At which pressure does the mean nearest-neighbour distance of Hf2TiO6 (I4/mmm) reach 2.1179 Å, within 0.0020 Å? We answer this with PBEsol calculations in Quantum ESPRESSO. The calculations can be run at 0, 4, 8 and 16 GPa and at no other settings.

At 0 GPa, the calculation gives 2.1384 Å. So far the result is too high. It is known that pressure usually brings the atoms closer together, so 4 GPa is the next setting to try. It gives 2.1277 Å. From a linear estimate the target lies at about 7.7 GPa. Running at the nearest setting, 8 GPa, yields 2.1176 Å. This matches the target of 2.1179 Å within tolerance. The search stops after three runs.